**Determination of the biaxial strain in the (0001) plane at which SnSeS (P-3m1) attains a prescribed minimum direct gap**

The following question is considered: at which biaxial strain in the (0001) plane is a minimum direct gap of 1.62 eV obtained for SnSeS (P-3m1), within 0.02 eV? It is answered by calculations with G0W0@PBE in ABINIT. All calculations were performed on structures that had been relaxed with PBE+D3(BJ) beforehand. The settings open to calculation are restricted to 0, +0.5, +1 and +1.5 %.

The first run, at 0 %, gives 1.72 eV. A value that is too high was obtained in the first run, which used the end point of the range of settings. The remaining settings all lie on one side of it, and +1 % is taken next. It gives 1.59 eV. The results at 0 % and +1 % bracket the target. A run is therefore made at +0.5 %, between them, and yields 1.67 eV. The target of 1.62 eV lies between the results for the neighbouring settings +0.5 % and +1 %, but neither result falls within the tolerance. The closest is obtained at +1 %, with 1.59 eV. A linear interpolation between the two results reaches the target at about +0.81 %.